In this protocol the thickness of a film with (110) faces is varied until the mean nearest-neighbour distance of LiAl (Fd-3m), calculated with PBE in GPAW 26.7.0, matches 2.6976 Å within 0.0010 Å. Runs are available at 4.5, 6.7, 9 and 11.2 Å and at no other setting.

Starting at 9 Å, we obtain 2.7207 Å. This value is too high, and since a single run does not show which way to go, a second run is made at 11.2 Å. It gives 2.7258 Å.

Because the change took the value further from the target, the search turns to 6.7 Å, on the other side, which yields 2.7194 Å. The change moved the value toward the target without reaching it. The next run is therefore made further on, at 4.5 Å, and yields 2.6974 Å. With this value inside the tolerance, the search is complete after four runs.

Below, the runs are listed one by one in the order in which they were made.

```
thickness (Å)  mean nearest-neighbour distance (Å)
9                                           2.7207
11.2                                        2.7258
6.7                                         2.7194
4.5                                         2.6974
```